# A screen of crystals that contain indium by bulk modulus

Here the question is which of 12 crystals that contain indium gives a bulk modulus of 71.09 GPa. A deviation of 1.00 GPa is allowed. The bulk modulus is calculated candidate by candidate, using PET-OMAD-S in UPET.

Each candidate's formation energy comes from an earlier calculation. The table gathers these values.

| candidate | formation energy (eV/atom) |
|---|---|
| LuIn3 (Cu3Au type) | -0.367 |
| Al2GaIn3Sb6 (P3m1) | -0.081 |
| InTlPt (half-Heusler) | -0.235 |
| AlGaIn6Sb4As4 (Pm) | -0.140 |
| In7Sb3As3P (Imm2) | -0.123 |
| Al4GaIn3As2P6 (Cm) | -0.369 |
| Al3Ga2In3As8 (Pm) | -0.300 |
| ZnInSbTe (R3m) | -0.204 |
| Al3In2As2P3 (R3m) | -0.361 |
| AlIn2As3 (I-4m2) | -0.264 |
| In5SbAs4 (Imm2) | -0.165 |
| InTlTeS4 (I-4) | -0.224 |

Earlier results for crystals that contain indium show a trend. Those with a higher formation energy mostly have a lower bulk modulus. This guides the choice.

Start with AlIn2As3. The calculation gives 57.59 GPa. The result is below the target. A crystal with a lower formation energy is needed. Al3In2As2P3 has a formation energy of -0.361 eV/atom, and it gives 69.06 GPa. That is too low. So the next crystal should have a lower formation energy. The choice is Al4GaIn3As2P6, with a formation energy of -0.369 eV/atom. It gives 71.31 GPa. The value lies within the tolerance. The crystal we wanted has been found.